The aim is to find, among 13 crystals of space group Cm, one with a volume per atom of 33.1 Å³, within 0.8 Å³. We calculate the volume per atom for one candidate at a time with r2SCAN in GPAW. The mean atomic mass is already known for every candidate and is listed below.

```
candidate,mean atomic mass (u)
Cd4TeSeS2,90
Hf2Si2SO7,46
Mg2SiGeO6,25
Sn2Sb2Te3S2,103
NiPd7B4,71
TaWMoP3,92
Ru5Mo,100
WMoAs2P2,82
Si4GeSn2C,54
In5AsP4,77
In2AsP,84
GeSnSb2Te5,119
Si3GeSnC,48
```

The choice is guided by earlier results for crystals of space group Cm, where the volume per atom is mostly larger when the mean atomic mass is higher. First up is WMoAs2P2. Its volume per atom comes out at 16.0 Å³. That is too low, so next comes a crystal with a higher mean atomic mass: GeSnSb2Te5, at 119 u. It gives 32.7 Å³. This crystal is the one we were after, and the search ends.